### Finding the share of Cd replaced by Mg at which CdSe (zinc blende) reaches a target volume per atom

Target: a volume per atom of 26.4 Å³ for CdSe (zinc blende), within 0.1 Å³. Setting to vary: share of Cd replaced by Mg. Each value is calculated with PBEsol in the unnamed plane-wave code. Runs are possible only at 0, 33.3, 50, 83.3 and 100 %.

At 50 %, the first run gives 27.1 Å³. That is above the target. A single run cannot tell the direction, so we also try 83.3 %. It gives 26.5 Å³. Close enough. The search stops after two runs.